Calculations with LDA in Quantum ESPRESSO serve to find the biaxial strain in the (100) plane that brings the density of AlIn2Sb2As (Imm2) to 5.19 g/cm³, to within 0.02 g/cm³. Calculations are available only at 0, +1.2, +2.4 and +3.6 %, so the answer must be chosen from these settings.

At +1.2 %, the starting point, the result is 5.33 g/cm³. It is known that stretching a crystal usually lowers its density. The present value is too high, so the search moves to +2.4 % and obtains 5.24 g/cm³.

A linear estimate places the target at about +3.1 %. At +3.6 %, the nearest available setting, the result is 5.16 g/cm³. The search ends without a match. Neighbouring settings +2.4 % and +3.6 % give results on either side of 5.19 g/cm³, neither within the tolerance. Of the two, +3.6 % comes closest with 5.16 g/cm³. Interpolating linearly between them gives about +3.1 % for the target.